Consider 10 sheets that contain iodine. Using PBE in VASP 6.6.1, we calculate the work function candidate by candidate until one reaches 4.99 eV within 0.04 eV.

The mean nearest-neighbour distance of every candidate is already known from earlier calculations, and the values are collected in the following table.

```json
[
  {"candidate": "CoICl", "mean nearest-neighbour distance (Å)": 2.450},
  {"candidate": "La2C2IBr", "mean nearest-neighbour distance (Å)": 2.334},
  {"candidate": "Fe2GePbI2", "mean nearest-neighbour distance (Å)": 2.670},
  {"candidate": "CoI2", "mean nearest-neighbour distance (Å)": 2.776},
  {"candidate": "YCI", "mean nearest-neighbour distance (Å)": 2.259},
  {"candidate": "Y2C2IBr", "mean nearest-neighbour distance (Å)": 2.221},
  {"candidate": "Sr2CuI2O2", "mean nearest-neighbour distance (Å)": 2.589},
  {"candidate": "AlPd4RuI2", "mean nearest-neighbour distance (Å)": 2.727},
  {"candidate": "FeI2", "mean nearest-neighbour distance (Å)": 2.825},
  {"candidate": "AgHgI2", "mean nearest-neighbour distance (Å)": 2.850}
]
```

To guide the choice, we use what earlier results for sheets that contain iodine show, namely that a larger mean nearest-neighbour distance usually comes with a larger work function.

The first candidate is Fe2GePbI2, and its work function comes out as 4.21 eV. We are below the target and therefore move to a larger mean nearest-neighbour distance. For FeI2, at 2.825 Å, we find 4.99 eV. With this result the search ends, since the crystal matches the target of 4.99 eV.